Among 8 crystals of space group Pc, I looked for one with a band gap of 0.751 eV, within 0.100 eV. I calculated the band gap with LAK in VASP, one candidate at a time. Before these calculations, the crystal structures were relaxed with PBEsol. Here are the candidates with their mean atomic mass, which I had before the search.

```
candidate  mean atomic mass (u)
HfWN2O2                   70.39
ZrTiO4                    33.85
ZrHfSe4                   97.60
HfVSe4                    90.89
ZrVSe4                    76.34
TaNbN2                    75.47
SnSiO4                    35.13
TaNbBi2                  172.95
```

Earlier results show that, among crystals of space group Pc, a higher mean atomic mass mostly goes with a smaller band gap. This guided which candidate I tried next.

First I calculated ZrTiO4 and got 3.479 eV. Since the result was too high, the next candidate needed a higher mean atomic mass. I chose ZrHfSe4, with 97.60 u, and got 0.791 eV. This crystal is the one I was looking for, so the search ends here.